Using PET-OMat-S in UPET, the lattice parameter a of Ga4SbAs2P (P-42m) is calculated at several values of the share of Ga replaced by Al until it comes to 5.8028 Å, within 0.0006 Å. Only the following settings can be run: 0, 25, 50, 75 and 100 %.

The first run, at 100 %, gives 5.8016 Å. Next run: 75 %, which gives 5.8048 Å. It was chosen because the first run used a setting at one end of the range and gave too low a value, so all remaining candidates lie on one side. Result: no setting found. Between 75 % and 100 % there is no further setting to try, and the target 5.8028 Å lies between their results without either being within the tolerance. Closest: 100 %, 5.8016 Å. Estimated crossing by a straight line: about 91 %.